We are looking among 13 crystals that contain zinc for one with a transverse speed of sound of 4.067 km/s, to within 0.090 km/s. Each candidate is calculated separately with PBE in VASP 6.6.1. For each candidate, the volume per atom is known from earlier calculations and is given in the following table.

```
candidate       structure  volume per atom (Å³)
ZnAl2Se4           spinel                  21.8
ZnPbCl6               R-3                  25.8
Zn3Si2GeN6           P31m                  11.2
ZnHgTeS               R3m                  28.1
MgZnCdO3             Imm2                  13.7
Mg3Zn2O5             C2/m                   9.8
ZnAl4CdO8           F-43m                  10.3
TiZn3          Cu3Au type                  15.1
Zn2Be2SeS3           P3m1                  18.1
TiZnNi2              Pmmm                  12.9
MgZnO2               Cmmm                  12.8
ZnCd3SeS3            P3m1                  25.5
Mg2ZnCdTe2Se2        Cmm2                  30.0
```

Earlier results for crystals that contain zinc show that those with a larger volume per atom mostly have a lower transverse speed of sound. We use this to guide the choice among the candidates.

1. For ZnHgTeS, the first candidate, the transverse speed of sound is 1.754 km/s.
2. Since we fell short, we look for a smaller volume per atom. ZnAl4CdO8, at 10.3 Å³, gives 4.081 km/s.

The result lies within the tolerance, so this crystal is the one we wanted.